**How to find the share of N replaced by C that gives YAl2InN4 (P-42m) a wanted maximum gap near the Fermi level**

Here we search for the share of N replaced by C that gives YAl2InN4 (P-42m) a maximum gap near the Fermi level of 0.66 eV, with a tolerance of 0.01 eV, by running PBEsol calculations in the unnamed plane-wave code. Runs are available at 0, 6.25, 12.5 and 25 % and at no other settings.

The first run, at 6.25 %, gives 0.77 eV. That is too high. With one run we cannot yet tell which way to go, so we try 0 % next and get 1.31 eV.

That was the wrong direction. Turning around, we try 12.5 % and get 0.66 eV. This lies within the tolerance, so we are done.

It helps to collect all the runs in one place, so the table below gives them in the order they were made.

| share replaced (%) | max. gap near the Fermi level (eV) |
|---|---|
| 6.25 | 0.77 |
| 0 | 1.31 |
| 12.5 | 0.66 |